Finding the share of K replaced by Cs that gives K2ICl (P4/mmm) a target volume per atom

At which share of K replaced by Cs does the volume per atom of K2ICl (P4/mmm) reach 45.3 Å³, within 0.6 Å³? I answer this with PET-OMAD-S calculations in UPET. I could only run the calculations at 0, 25, 50, 75 and 100 %.

Starting at 75 %, I get 46.9 Å³. As the value is too high and one run leaves the direction open, my second run is at 100 %, with 49.3 Å³.

A linear estimate from the last two runs puts the target near 58 %, so I run at 50 %, the closest available setting. It gives 45.0 Å³. This result is within the tolerance, which ends the search after three runs.